The aim is to establish, by PBE calculations in VASP 6.6.1, the shear strain between [100] and [010] at which the mean nearest-neighbour distance of Nb2AsP (Imm2) equals 2.554 Å to within 0.002 Å. Calculations can only be run at the following settings: 0, +1.8, +3.6 and +5.4 %.

We began at 0 %, which gives 2.565 Å. Because the first setting was at the edge of the range and its value was too high, the remaining settings all lie in one direction. +3.6 % follows and returns 2.544 Å. A straight line through the last two runs reaches the target at about +1.9 %. The nearest available setting is +1.8 %, which gives 2.555 Å. The value falls within tolerance, which concludes the search after three runs.